In this example we want to find the strain along [001] under uniaxial stress at which the density of ZrTa2 (I4/mmm) comes to 13.562 g/cm³, within 0.010 g/cm³. We answer this with calculations using LDA in GPAW. Only -3, -1.5, 0, +1.5 and +3 % are available as settings for the runs, and any answer must be chosen from among them.

Our first calculation, at 0 %, yields 13.504 g/cm³. With a value that is too low, we can use what physics tells us to pick the next setting. In this case stretching a crystal usually lowers its density, which points toward −1.5 %, and that setting gives 13.564 g/cm³.

This is close enough to 13.562 g/cm³ to count as a match, so no further runs are needed. In total we made two runs. By interpolating between our results, we find that exactly 13.562 g/cm³ corresponds to about −1.45 %.